## Point defects in crystals that contain aluminium and their maximum gaps near the Fermi level: finding the one we needed

The search ran over 12 point defects in crystals that contain aluminium, looking for a maximum gap near the Fermi level of 3.100 eV within 0.100 eV. Candidates were calculated one after another with PBE in the unnamed plane-wave code.

Earlier calculations had already given us the change in volume per atom of all the candidates. They are listed here.

| candidate | crystal structure | defect | change in volume (%) |
|---|---|---|---|
| Al5GaN6 | Cm | O-doped, cell of 36 atoms | 1.03 |
| Al3AsP2 | P3m1 | Sb-doped, cell of 48 atoms | 1.56 |
| AlGaO3 | R-3 | 25% Zn | 2.63 |
| Al3BN4 | Cmc2_1 | Si-doped, cell of 64 atoms | 1.37 |
| Al2In3N5 | R3m | Ti-doped, cell of 40 atoms | −0.89 |
| Al3GaInAs5 | R3m | Sn-doped, cell of 40 atoms | 0.73 |
| AlInHgSe2S2 | C2 | Sb-doped, cell of 35 atoms | 1.93 |
| Al4SbAsP2 | Pm | Ge-doped, cell of 32 atoms | −0.01 |
| Al2Os | I4/mmm | Ge-doped, −1.6% biaxial strain in the (001) plane, cell of 48 atoms | −0.06 |
| Al2Ga3In3N8 | Cm | Ge-doped, cell of 32 atoms | 1.23 |
| Al2AsP | P-4m2 | Se-doped, cell of 32 atoms | 0.47 |
| Al6Sb3AsP2 | Cm | Sn-doped, cell of 48 atoms | 0.83 |

We relied on a trend from earlier results for point defects in crystals that contain aluminium: a larger change in volume per atom mostly came with a larger maximum gap near the Fermi level.

1. Our first calculation was for Se-doped Al2AsP and gave a maximum gap near the Fermi level of 1.387 eV.
2. Since the result was below the target, we moved to a larger change in volume per atom and took Sb-doped AlInHgSe2S2 (1.93 %), which gave 1.401 eV.
3. That was too low, so the next crystal had a larger change in volume per atom. It was AlGaO3 with 25% Zn, with 2.63 %, and it gave 3.111 eV.

That matched 3.100 eV, which made this the crystal we had been after.